At which strain along [0001] under uniaxial stress does the uniaxial stress of Si3N4 (P6_3/m) come to −9.512 GPa, within 0.900 GPa? We answer this with PET-OMat-S calculations in UPET. Only the settings -2, -1, +1 and +2 % are available for runs.

The first run, at +1 %, gives 4.585 GPa.

So far the result is too high, and more stretching needs more tensile stress. The search therefore moves to −2 %, giving −9.893 GPa.

The target, −9.512 GPa, is met within tolerance. Search complete.